The question is at which share of Se replaced by S the formation energy of NbW3Se8 (Pm) reaches -0.605 eV/atom, within 0.010 eV/atom. Calculations with r2SCAN+D3(BJ) in VASP answer it. Runs are available only at 0, 12.5, 62.5, 75 and 100 %.

Run one is at 75 % and gives -0.817 eV/atom. The value is below the target. The direction is not yet known. A second run at 100 % gives -0.879 eV/atom. The last change took the value further from the target. The next setting is 12.5 %. There the value is -0.624 eV/atom.

The step went the right way. It did not reach the target, so 0 % is next. It gives -0.600 eV/atom. This value lies close enough to the target of -0.605 eV/atom. The search is complete. By interpolation, the setting for exactly -0.605 eV/atom is about 2.6 %.